## Pressure required for a chosen volume per atom in TiSi2 (Fddd)

The aim is to find the pressure at which TiSi2 (Fddd) has a volume per atom of 13.75 Å³ to within 0.02 Å³, using r2SCAN in GPAW. Only 0, 1.5, 3 and 4.5 GPa can be used as settings for the runs.

We started at 1.5 GPa, which gives 13.88 Å³.

At this stage the value is too high. Given that pressure lowers the volume per atom, the next setting is 3 GPa, at 13.75 Å³. That is within the tolerance of the target, so the search stops here.